Among 11 point defects in crystals that contain mercury, we search for one with a change in volume per atom of -5.11 %, within 0.20 %, calculating each candidate in turn with r2SCAN in VASP 6.6.1.

Earlier work has calculated the distance to the site's neighbours for all candidates. The table lists them.

<table>
<tr><th>candidate</th><th>crystal structure</th><th>defect</th><th>mean distance to neighbours (Å)</th></tr>
<tr><td>HgCdTe2</td><td>P-4m2</td><td>Bi-doped, cell of 32 atoms</td><td>3.05</td></tr>
<tr><td>Li4HgP2</td><td>R-3m</td><td>Mg-doped, cell of 28 atoms</td><td>2.70</td></tr>
<tr><td>ZnHgS2</td><td>Cm</td><td>Br-doped, cell of 36 atoms</td><td>2.88</td></tr>
<tr><td>Cd3HgSe2S2</td><td>Pmm2</td><td>Sb-doped, cell of 32 atoms</td><td>2.73</td></tr>
<tr><td>MgCd2Hg2Te5</td><td>I-4m2</td><td>Bi-doped, cell of 30 atoms</td><td>2.83</td></tr>
<tr><td>Cd5HgTe3S3</td><td>P3m1</td><td>11.1% Bi</td><td>2.84</td></tr>
<tr><td>ZnHg2Te3</td><td>Imm2</td><td>16.7% Bi</td><td>2.77</td></tr>
<tr><td>Hg2TeS</td><td>R3m</td><td>P-doped, cell of 28 atoms</td><td>2.48</td></tr>
<tr><td>TaHg3</td><td>Cu3Au type</td><td>16.7% Pb</td><td>3.08</td></tr>
<tr><td>CdHg2Te2Se</td><td>P3m1</td><td>N-doped, cell of 24 atoms</td><td>2.21</td></tr>
<tr><td>Cd4Hg2Se5S</td><td>P3m1</td><td>Cl-doped, cell of 36 atoms</td><td>2.91</td></tr>
</table>

The search draws on a trend in earlier results for point defects in crystals that contain mercury. Those with a larger distance to the site's neighbours mostly show a larger change in volume per atom. The first candidate is Sb-doped Cd3HgSe2S2, and its change in volume per atom comes out at 1.89 %. To bring the value down, we try N-doped CdHg2Te2Se, with a distance to the site's neighbours of 2.21 Å, which is smaller. It returns -5.11 %. This crystal fits the target, and the search finishes after two runs.